Using WC in GPAW, the minimum direct gap was computed candidate by candidate to find, among 12 crystals of three elements, one at 1.373 eV within 0.100 eV. The crystal structures had been relaxed with r2SCAN before these calculations.

For all candidates, the mean atomic mass was available beforehand and is listed below.

| candidate | structure | mean atomic mass (u) |
|---|---|---|
| AlInP2 | P-4m2 | 50.94 |
| CsAu3Se2 | P-3m1 | 146.96 |
| CaZn2P2 | P-3m1 | 46.56 |
| Be5HgTe6 | Cm | 84.27 |
| LiBO2 | P2_1/c | 12.44 |
| Ca6GeO8 | Fm-3m | 29.41 |
| Na2Hf3Cl8 | R3m | 66.54 |
| ZnSnO3 | R-3 | 46.42 |
| Pb2SeS | P4/nmm | 131.36 |
| ZnCdSe2 | P3m1 | 83.93 |
| ScBiO3 | R3c | 60.39 |
| NaIO3 | P6_3 | 39.58 |

For crystals of three elements, earlier results indicated that the minimum direct gap was mostly smaller when the mean atomic mass was higher. The choice of candidates followed this trend.

We began with ZnSnO3, which gave 1.584 eV. The result exceeded the target, so a candidate with a higher mean atomic mass was calculated next. For AlInP2, with 50.94 u, the result was 1.312 eV. This crystal was accordingly the one sought, and no further candidates were examined after two runs.